We want to find the biaxial strain in the (001) plane at which the volume per atom of HfTiN2 (P4/mmm) reaches 10.6 Å³, within 0.1 Å³. To answer this, we run LAK calculations in VASP. Only the following settings can be computed: -1.5, 0, +1.5 and +3 %.

A first run at +1.5 % gives a value of 11.1 Å³. The result is too high. Physics helps with the next choice here: stretching a crystal usually gives it more volume. Following this, we move to -1.5 %, which gives 10.6 Å³. This value is close enough to the target, so the search is finished.